### Screening crystals that contain gallium for transverse speed of sound

We seek, among 11 crystals that contain gallium, a crystal whose transverse speed of sound is 3.45 km/s to within 0.07 km/s. Each candidate is calculated in turn using r2SCAN+rVV10 in VASP 6.6.1. The table lists the known mean atomic mass of every candidate.

```
candidate	structure	mean atomic mass (u)
AlGaTl2Se4	I-42m	102.7
Ga3AsP2	P3m1	57.7
Sc5GaN6	P-62m	31.5
YAlGa2N4	P2/m	38.9
GaIn3As4	Pmm2	89.2
GaIn3As4	P-43m	89.2
GaN	zinc blende	41.9
AlGa2SbP2	P3m1	58.4
GaNi3	Cu3Au type	61.5
GaIn3N4	P-43m	58.8
Ba2ScGaO4F2	I4/mmm	49.1
```

For crystals that contain gallium, earlier results indicate that the transverse speed of sound is mostly lower where the mean atomic mass is higher. The choice of candidates follows this trend.

We begin with GaN and obtain 4.00 km/s. The result exceeds the target. We therefore choose AlGa2SbP2, whose mean atomic mass is higher (58.4 u), and obtain 3.27 km/s. A straight line through the last two results puts the target at a mean atomic mass of about 54.3 u. Of the remaining candidates, Ga3AsP2 comes nearest (57.7 u). It gives 3.44 km/s. This crystal is the one sought, and the search ends.